## Selecting from crystals of 5 elements by band gap

Among 11 crystals of 5 elements, the aim is a band gap of 1.3 eV within 0.1 eV. Candidates are calculated one after another with LDA in SIESTA. Geometries come from an earlier relaxation with PBE. Known values of mean atomic mass for all candidates:

| candidate | mean atomic mass (u) |
|---|---|
| Ba4Zr2Hf2S11O (I4/mmm) | 73 |
| Ba4TaNbAl2O12 (I4/mmm) | 53 |
| SrCaTaVO6 (Pmmm) | 46 |
| Sc2AlGaInN5 (Cm) | 37 |
| Al3InAsPN2 (Pm) | 41 |
| Al8Co4Ni2PtRh (I4/mmm) | 54 |
| Ca4TaNbAl2O12 (I4/mmm) | 34 |
| CdCuSeSO8 (Cm) | 35 |
| KBe2BH2O3 (R32) | 13 |
| Sr4TaNbAl2O12 (I4/mmm) | 44 |
| LiTaNbHO6 (R3) | 38 |

Earlier results for crystals of 5 elements show that those with a higher mean atomic mass mostly have a smaller band gap. This guides the choice of candidates.

First comes Al8Co4Ni2PtRh, whose band gap comes out as 0.0 eV.

For Al3InAsPN2, chosen for its lower mean atomic mass of 41 u after a result that was too low, the calculation gives 0.0 eV.

This is too low, so a crystal with a lower mean atomic mass comes next: Ca4TaNbAl2O12, whose mean atomic mass is 34 u. It gives 1.3 eV.

This is the crystal that was looked for, and the search ends here.